The question here is what biaxial strain in the (0001) plane brings the density of Si2Ge (P-3m1) to 3.59 g/cm³, to within 0.01 g/cm³. Calculations with PET-MAD-S 1.6 in UPET 0.3.1 answer it. The settings we could run are -3.6, -2.4, -1.2 and 0 %. Nothing in between was computed.

At 0 % the result is 3.40 g/cm³.
The value so far is too low. Since stretching a crystal usually lowers its density, the next run goes to −1.2 %, which gives 3.46 g/cm³.
A linear estimate gives about −3.8 %. The closest available setting is −3.6 %, with 3.59 g/cm³.
This one is inside the tolerance, and the search ends with three runs.

A summary of each run follows, listed in the order it was done.

```
strain (%)  density (g/cm³)
0                      3.40
−1.2                   3.46
−3.6                   3.59
```